At which thickness of a film with (11-20) faces does the ionisation energy of ZnGeN2 (P3m1) come to 5.201 eV, to within 0.020 eV? Calculations with PBE in GPAW 26.7.0 are used to find out. Permitted settings for the runs: 4.8, 6.4, 8 and 9.6 Å.

Run 1 at 9.6 Å gives 5.133 eV. Run 1 was made at an extreme setting. Its result falls short of the target, which leaves the settings on one side as the only candidates. 8 Å follows and yields 5.202 eV. This meets the target of 5.201 eV within the tolerance, and the search stops here.